I looked for the strain along the line at right angles to a shortest lattice vector under uniaxial stress at which the mean nearest-neighbour distance of SnPbO2 (single layer) comes to 2.1785 Å, within 0.0005 Å, using LDA in CP2K 2026.2. Settings other than 0, +0.5, +1 and +2 % cannot be run.

Run one, at +1 %: 2.1808 Å. The value so far is too high. Since stretching a crystal usually moves its atoms apart, the next run was 0 %, which gave 2.1757 Å.

The last two runs give a linear estimate of about +0.55 %. The next run is at +0.5 %, the nearest setting, and gives 2.1784 Å. The result is within the tolerance. The search is finished after three runs.